Target band gap among crystals of space group Pmm2 that contain oxygen

The aim is to find, among 11 crystals of space group Pmm2 that contain oxygen, one with a band gap of 0.82 eV (tolerance 0.05 eV). Candidates are calculated one by one using LDA in GPAW. Geometry relaxation was done separately with r2SCAN+rVV10, and the resulting structures were used as they stood.

For reference, the mean atomic mass of every candidate is given below.

| candidate | mean atomic mass (u) |
|---|---|
| Sr2TaBiO6 | 66 |
| TaPb2BiO6 | 90 |
| TaSn2BiO6 | 72 |
| WMo3O8 | 50 |
| MgGe5O6 | 40 |
| TaSn2SbO6 | 64 |
| Ba2TaBiO6 | 76 |
| MgGe3Sn2O6 | 48 |
| MgGe4SnO6 | 44 |
| NbPb2BiO6 | 81 |
| ScNbPb2O6 | 65 |

Earlier work on crystals of space group Pmm2 that contain oxygen suggests that their mean atomic masses and band gaps mostly rise together, a higher mean atomic mass going with a larger band gap. That guided the selection here. First candidate: Ba2TaBiO6, 1.69 eV. To bring the value down, a candidate with a lower mean atomic mass is needed. WMo3O8, whose mean atomic mass is 50 u, gives 0.49 eV. The value is below the target, so TaSn2SbO6 is chosen for its higher mean atomic mass of 64 u. Its result is 0.85 eV. The result for TaSn2SbO6, 0.85 eV, satisfies the target, and the search ends after three runs.